I looked for the strain along [100] under uniaxial stress that gives GaInN2 (Cm) a volume per atom of 13.77 Å³, allowing 0.01 Å³ either way. The calculations use PET-OMat-S in UPET. The available runs cover -1.6, -0.8, 0, +0.8 and +1.6 % and nothing in between.

Starting at -1.6 %, I obtain 13.72 Å³. With the value too low, I used what is known from physics: stretching a crystal usually gives it more volume. That pointed me to 0 %, and the run gave 13.83 Å³.

The linear estimate from the last two points is -0.87 %. I take -0.8 % as the nearest available setting. It gives 13.77 Å³. This lies close enough to the target of 13.77 Å³, and I stopped after three runs.